This entry identifies which of 12 crystals that contain sulfur has a minimum direct gap of 1.619 eV, within 0.040 eV. It calculates the minimum direct gap for one candidate at a time with PBE0 in PySCF 2.15.1. The geometries rest on a prior relaxation with rev-vdW-DF2, a different method from the one used for the values.

Each candidate comes with a known mean atomic mass, given below.

```
candidate        mean atomic mass (u)
GeS (Pnma)                       52.3
ZnGeSeS (P-6m2)                  62.3
GePbSeS (Pm)                     97.7
Sn4Se3S (Pm)                     93.0
W2Te3S (P3m1)                   130.4
WMoS4 (P-6m2)                    68.0
ZnPbSeS (P-6m2)                  95.9
Mo2Te3S (P3m1)                  101.1
GeS (wurtzite)                   52.3
Ge4Se3S (Pm)                     69.9
ZnCdSeS (P-6m2)                  72.2
ZnSnSeS (P-6m2)                  73.8
```

Among crystals that contain sulfur, a higher mean atomic mass mostly goes with a smaller minimum direct gap, according to earlier results. The search uses this to choose candidates. The first result, for ZnPbSeS, is 2.025 eV. Since the value lies above the target, the search picks W2Te3S, whose mean atomic mass of 130.4 u is higher. It gives 1.638 eV. The search ends here, after two runs, with this crystal as the answer.